**Mean nearest-neighbour distance of SiGe5N8 (R-3m) as a function of biaxial strain in the (11-20) plane**

The question here is at which biaxial strain in the (11-20) plane the mean nearest-neighbour distance of SiGe5N8 (R-3m) reaches 1.9564 Å, within 0.0010 Å. We answer it with calculations using PBE in GPAW 26.7.0. Keep in mind that runs exist for 0, +0.75, +1.5 and +2.25 % only.

A first calculation at 0 % yields 1.9297 Å.

The value so far is too low. Since stretching a crystal usually moves its atoms apart, the next run moves to +0.75 %, which gives 1.9385 Å.

A straight line through the last two runs reaches the target at about +2.28 %. The nearest setting available is +2.25 %, which gives 1.9563 Å.

The result lies within the tolerance, and no further runs are needed.